# What biaxial strain in the (001) plane gives BaSrRu2O6 (Imm2) the mean nearest-neighbour distance we want?

At which biaxial strain in the (001) plane does the mean nearest-neighbour distance of BaSrRu2O6 (Imm2) reach 2.134 Å, give or take 0.001 Å? Calculations with PBE in VASP can answer that. The choice is limited to the settings that can actually be calculated, namely 0, +0.8, +1.6 and +2.4 %.

At +2.4 %, the first calculation comes out at 2.145 Å. Physics gives a clear hint here, since stretching a crystal usually moves its atoms apart. As the value so far is too high, the next step is +0.8 %, which yields 2.137 Å. The last two runs, joined by a straight line, reach the target at roughly +0.20 %. So the next run is at 0 %, the nearest setting available, giving 2.132 Å. The search ends without a match. Settings 0 % and +0.8 % sit next to each other and bracket the target of 2.134 Å, but both results miss it by more than the tolerance. Of the two, 0 % comes closer, with 2.132 Å. Drawing a straight line between them puts the target at roughly +0.32 %.

The table below lists every run described above, in the order in which they were made.

| strain (%) | mean nearest-neighbour distance (Å) |
|---|---|
| 2.4 | 2.145 |
| 0.8 | 2.137 |
| 0 | 2.132 |